The search covers 13 crystals of space group P4/mmm. Sought: a longitudinal speed of sound of 5.72 km/s within 0.10 km/s, calculated with PET-OMat-S in UPET, one candidate per run.

Known mean nearest-neighbour distance per candidate, taken from previous calculations:

```
candidate,mean nearest-neighbour distance (Å)
TaAl,2.8242
HfNbRu4Si4,2.4809
VZn2Au,2.7270
Co2Pd5Pt,2.7311
HfTiCN,2.2001
CaZnSn2,3.2583
TiAlAg2,2.8144
AlFeCo2,2.4665
LaGa5Ir,2.7475
Sn4Te3Se,3.1116
Mn6Ni2CN,2.0803
TiTaNb2N4,2.1688
KLaSn2S6,2.7212
```

Among crystals of space group P4/mmm, those with a larger mean nearest-neighbour distance have mostly had a lower longitudinal speed of sound in earlier results. The choice follows this trend.

The first candidate, Co2Pd5Pt, gives 4.50 km/s. Since the value is below the target, AlFeCo2 follows, with its smaller mean nearest-neighbour distance of 2.4665 Å. It gives 6.60 km/s. Linear estimate from the last two results: mean nearest-neighbour distance about 2.5774 Å. Closest remaining candidate HfNbRu4Si4 (2.4809 Å) gives 5.70 km/s. The target was 5.72 km/s, and this crystal meets it. Search stopped after three runs.